At which biaxial strain in the (0001) plane does the effective hole mass of Mo2Se3S (P-3m1) reach 1.204 mₑ, within 0.020 mₑ? We answer this with calculations using r2SCAN+D3(BJ) in VASP 6.6.1. For this question, the set of allowed settings is fixed: -1.5, -0.75, 0, +0.75 and +1.5 %.

The first run, at +1.5 %, gives 0.866 mₑ.

The result of the first run, made at the edge of the range of settings, was below the target. This leaves settings on one side only. Of these, +0.75 % is run next, with the result 0.928 mₑ.

Continuing in the same direction, we run at 0 %. The result is 0.998 mₑ.

A straight line through the last two runs reaches the target at about -2.21 %. The nearest available setting is -1.5 %, and it gives 1.212 mₑ.

This is within the tolerance, so the search ends.